The search covers 10 crystals that contain selenium, with a band gap of 1.68 eV, within 0.05 eV, as the aim. One candidate at a time is calculated with AM05 in VASP 6.6.1. The geometries come from an earlier relaxation with PBE. The candidates and their known mean atomic mass are these:

| candidate | structure | mean atomic mass (u) |
|---|---|---|
| NaLiNb2Se6 | R32 | 69 |
| GeSb2Te3Se | Imm2 | 111 |
| Sc2GeTe3Se | Imm2 | 89 |
| La2MoSbSe2 | P-4m2 | 109 |
| HgCdSe2 | Pmn2_1 | 118 |
| LiYTeSe | P3m1 | 76 |
| NaBiSeS | R3m | 86 |
| Li2GeSe2S | Cc | 46 |
| V2CuAuSe4 | P-6m2 | 85 |
| Ag3SbSe3 | R3c | 97 |

In crystals that contain selenium, as earlier results show, the band gap mostly falls as the mean atomic mass rises, being smaller where the mean atomic mass is higher, and the choice follows this. The search starts with NaBiSeS, which gives 1.25 eV. Since the result is too low, NaLiNb2Se6 is taken next, with its lower mean atomic mass of 69 u. It gives 0.00 eV. For NaLiNb2Se6, the result departs from the target despite the rule of thumb. The mean atomic mass is evidently not the only factor, and the search proceeds. Since the result is too low, Li2GeSe2S is taken next, with its lower mean atomic mass of 46 u. It gives 1.70 eV. The crystal sought is thus found, its value meeting the target of 1.68 eV within the tolerance.